Finding a crystal with a target minimum direct gap among crystals of space group I4/mmm

The question here is which of 8 crystals of space group I4/mmm has a minimum direct gap of 6.876 eV, within 0.200 eV. The minimum direct gap was calculated with optB88-vdW in SIESTA, for one candidate at a time. The following table lists the formation energy of each candidate, taken from earlier calculations.

| candidate | formation energy (eV/atom) |
|---|---|
| K2MgCl4 | −2.429 |
| K2SrTa2O7 | −3.162 |
| Ta2O5 | −2.957 |
| Bi2SeO2 | −1.108 |
| K2MgI4 | −1.813 |
| SrC2 | −0.196 |
| K2MgF4 | −3.593 |
| Na5Ag3O4 | −1.089 |

Among crystals of space group I4/mmm, a higher formation energy mostly goes with a smaller minimum direct gap, according to earlier results. This guides which candidate to try next.

We started with Ta2O5, which gives 1.586 eV. The value lies below the target. A crystal with a lower formation energy is therefore next: K2MgF4, whose formation energy is −3.593 eV/atom. It gives 6.766 eV. That matches the target of 6.876 eV, so this is the crystal sought, found after two runs.